Target: a band gap of 1.441 eV, within 0.040 eV, for Ga8Se5S3 (P3m1). Setting varied: biaxial strain in the (0001) plane. Method: LDA in GPAW 26.7.0. Structures come from a prior relaxation with PBE+D3(BJ). No setting other than -4.5, -3, -1.5 and 0 % can be run.

At 0 %, the first run yields 0.680 eV.

An extreme setting was tried first and returned a value below the target. The search continues on the one side left, with -1.5 %, which gives 1.038 eV.

A straight line through the last two runs reaches the target at about -3.2 %. The nearest available setting, -3 %, gives 1.296 eV.

By a linear estimate the target lies at about -3.8 %. The run at -4.5 %, the nearest setting, gives 1.438 eV.

That result meets the target of 1.441 eV within the tolerance. The search stops after four runs.

All runs described above are listed below in the order they were made.

| strain (%) | band gap (eV) |
|---|---|
| 0 | 0.680 |
| -1.5 | 1.038 |
| -3 | 1.296 |
| -4.5 | 1.438 |